Finding the pressure that gives Co3Au3Sn2 (R3m) a set lattice parameter c

VASP calculations with LDA guide the search. The target is a lattice parameter c of 26.1835 Å for Co3Au3Sn2 (R3m), within 0.0300 Å. We vary the pressure. Our data set gives results at 0, 2, 4 and 6 GPa only.

Run one uses 2 GPa and yields 26.6271 Å.

Our current result is too high. Because pressure usually shortens the lattice parameters, we choose 4 GPa next. That run gives 26.4042 Å.

Fit a straight line to the last two points. It predicts the target at about 6.0 GPa. At 6 GPa, the nearest setting, we obtain 26.1780 Å.

This meets the target of 26.1835 Å. The search ends.

Here are all the runs in order.

| pressure (GPa) | c (Å) |
|---|---|
| 2 | 26.6271 |
| 4 | 26.4042 |
| 6 | 26.1780 |